**CoAgSi2 (Pmc2_1): share of Si replaced by Ge required for a target maximum zone-centre vibration frequency**

At which share of Si replaced by Ge does the maximum zone-centre vibration frequency of CoAgSi2 (Pmc2_1) come to 331 cm⁻¹, within 5 cm⁻¹? This is determined with PET-OMat-S in UPET 0.3.1. Computations were restricted to 25, 50, 75 and 100 %.

The calculation at 25 % comes first and gives 361 cm⁻¹.

The value from the first run, made at an extreme setting, exceeds the target. The search therefore moves to the settings on one side, starting with 50 %, which gives 345 cm⁻¹.

From a straight line through the last two results, the target lies at about 72 %. We run at 75 %, the nearest setting available, and obtain 333 cm⁻¹.

This meets the target within tolerance, which ends the search.

For reference, the complete sequence of runs is tabulated below.

| share replaced (%) | max. vibration at Γ (cm⁻¹) |
|---|---|
| 25 | 361 |
| 50 | 345 |
| 75 | 333 |